# Al2AsP (R3m): setting the strain normal to the plane by changing the biaxial strain in the (0001) plane

This search looks for the biaxial strain in the (0001) plane at which the strain normal to the plane of Al2AsP (R3m) comes to -1.3 %, within 0.1 %. Each run uses WC in GPAW 26.7.0. Only the values -2.4, -1.2, +1.2 and +2.4 % can be sampled in the calculations.

The first run, at -2.4 %, gives 1.4 %.

The value is too high at this point. We moved to +1.2 %, since a crystal that is stretched in a plane usually gets thinner across it. The new value is -0.7 %.

A straight line through the last two runs reaches the target at about +2.2 %. The nearest available setting is +2.4 %, which gives -1.3 %.

This meets the target of -1.3 % within the tolerance. The search ends.